On the biaxial strain in its plane required for a prescribed band gap of CdI2 (single layer)

Calculations with PBEsol in SIESTA 5.4.2 are used to find the biaxial strain in its plane at which the band gap of CdI2 (single layer) is 2.53 eV, within 0.01 eV. Within the present scheme, calculations are possible exclusively at 0, +1, +2 and +3 %.

Starting at +1 %, the calculation returns 2.58 eV. This is too high, and a single run does not show in which direction to move. A second run is therefore made at +3 %, giving 2.64 eV. From a linear estimate based on the last two runs, the target lies at about -0.7 %. The next run is therefore made at 0 %, the nearest available setting, and gives 2.53 eV. With this result inside the tolerance, the search ends.